To find a crystal among 12 crystals of four elements whose density is 8.557 g/cm³, within 0.200 g/cm³, we run r2SCAN calculations in the unnamed plane-wave code for one candidate at a time. The candidates and their known mean atomic mass are these:

\begin{tabular}{lrr}
\hline
candidate & structure & mean atomic mass (u) \\
\hline
ZnAlGaO4 & Imma & 32.3 \\
TiSnPb2O6 & Pmm2 & 67.7 \\
CoIrSiGe & P2\_1 & 88.0 \\
Al2GaB2N5 & R3m & 21.5 \\
GdY3Sc4O12 & Pm & 39.8 \\
Ta2ZnCd3N6 & C2/m & 70.7 \\
Al3GaInN5 & R3m & 33.6 \\
YAlBi2O6 & P4/mmm & 63.0 \\
Sc2Co3Ru3C2 & P-4m2 & 59.4 \\
ZrNbSiN & R3m & 56.6 \\
Ni3SnPbS2 & R-3m & 80.9 \\
NiRu3SiGe & Pmn2\_1 & 77.1 \\
\hline
\end{tabular}

For crystals of four elements, a higher mean atomic mass mostly goes with a higher density, as earlier results show. We use this to choose among the candidates.

For GdY3Sc4O12, the first candidate, the result is 5.365 g/cm³.

Being below the target, this points to a higher mean atomic mass, so we try Ta2ZnCd3N6 at 70.7 u. It yields 9.596 g/cm³.

The last two results, taken along a straight line, point to a mean atomic mass of about 63.1 u. Among those left, YAlBi2O6 with 63.0 u is nearest, and it gives 7.861 g/cm³.

Following a straight line through the previous two results leads to a mean atomic mass of about 66.1 u, so the next candidate is TiSnPb2O6, at 67.7 u. It gives 8.490 g/cm³.

This is the crystal we wanted, and the search ended after four runs.